The question is at which volume per atom the pressure of PbSb (rock salt) reaches 2.6 GPa, within 0.4 GPa. I answered it with LDA calculations in the unnamed code. Runs are limited to 27.446, 28.242, 29.037, 29.833, 29.907, 30.749, 31.424, 32.219, 32.434, 33.277 and 34.119 Å³, and no other settings are available.

At 32.219 Å³, the first calculation comes out at -3.5 GPa. As the value is too low and a smaller volume means a higher pressure, the search shifts to 29.037 Å³. That run gave 1.5 GPa.

The linear estimate from the last two runs is about 28.337 Å³. I used the nearest available setting, 28.242 Å³, and got 3.4 GPa. So the search ends without a match. The results for 28.242 Å³ and 29.037 Å³ bracket 2.6 GPa, but both are outside the tolerance. The nearest is 28.242 Å³ at 3.4 GPa, and a linear interpolation suggests the target would be reached at about 28.577 Å³.